The question in this part is which of 12 crystals that contain zirconium has an elastic constant C13 of 119 GPa, within 5 GPa, where the elastic constant C13 is calculated for one candidate at a time with PBEsol in GPAW 26.7.0. The following table summarises the volume per atom of each candidate as known from earlier calculations.

```
candidate  structure  volume per atom (Å³)
ZrHgS3          R-3c                22.110
ZrGeC2          P3m1                14.108
ZrH2          I4/mmm                 8.879
ZrAg          P4/nmm                19.316
SrZrSeO2      P4/mmm                18.555
ZrNbCN        P4/mmm                11.379
ZrHfN2          R-3m                11.591
Zr2VN3        I4/mmm                10.909
ZrCdN2          R-3m                12.568
Zr3HfN4       P4/mmm                11.659
ZrHf3N4        P-6m2                11.524
ZrSnSe4          I-4                30.110
```

Since earlier results for crystals that contain zirconium show that a larger volume per atom generally comes with a lower elastic constant C13, this was used as a guide in the search.

Starting with ZrHfN2, the elastic constant C13 comes out as 195 GPa.

Because the last result is too high, ZrHgS3 was taken next, as its volume per atom of 22.110 Å³ is larger, and the calculation gives 65 GPa.

A linear estimate from the last two results places the target near a volume per atom of 17.741 Å³. Among the candidates left, SrZrSeO2 is closest at 18.555 Å³, and its result is 27 GPa.

This does not fit the rule of thumb, since the result for SrZrSeO2 is further from the target, which means that more than the volume per atom is involved, and the search continues. Because the last result is too low, Zr3HfN4 was taken next, as its volume per atom of 11.659 Å³ is smaller, and the calculation gives 115 GPa.

That is within the tolerance, which identifies this crystal as the one being searched for.